## A target minimum direct gap among crystals that contain gallium

The task is to pick, from 10 crystals that contain gallium, one with a minimum direct gap of 0.37 eV, allowing 0.03 eV either way. The minimum direct gap of each candidate is calculated with vdW-DF2 in SIESTA, one at a time. Keep in mind that a different method, PBE+D3(BJ), was used to relax the crystal structures before these calculations were done.

To guide the search, we can use the mean atomic mass of each candidate, which is already known and given in the table.

```
candidate,mean atomic mass (u)
AlGa2InS6 (Cm),47.4
GaInSe2 (Cm),85.6
GaInSeS (Cm),73.9
GaSe (P6_3mc),74.3
Al2GaBN4 (P-6m2),23.8
Ga2SeS (P-6m2),62.6
Ga2SeS (P-3m1),62.6
GaTe (P-6m2),98.7
Ga4TeSeS2 (P3m1),68.7
Ga2TeSe (R3m),86.5
```

A useful guide here comes from earlier results for crystals that contain gallium. In these, a higher mean atomic mass is mostly found together with a smaller minimum direct gap, and we chose candidates accordingly.

1. We start with GaInSeS. Its minimum direct gap is 0.69 eV.
2. That is too high. The next candidate should have a higher mean atomic mass, so we choose GaInSe2, with 85.6 u, and obtain 0.37 eV.

This is the crystal we were looking for, so the search ends here after two runs.